# Setting the strain normal to the plane of GaSb (zinc blende) by biaxial strain in the (001) plane

This memo records a search for the biaxial strain in the (001) plane at which GaSb (zinc blende) has a strain normal to the plane of -0.86 %, within 0.20 %, using PBEsol in GPAW. Calculations can be carried out for -2, -1, +1 and +2 % only, and at no other setting.

Run 1 at -2 %: 1.83 %.
Status: too high. Because a crystal that is stretched in a plane usually gets thinner across it, the search moves to +1 %, which yields -0.90 %.
This is within tolerance of the target, and the search ends.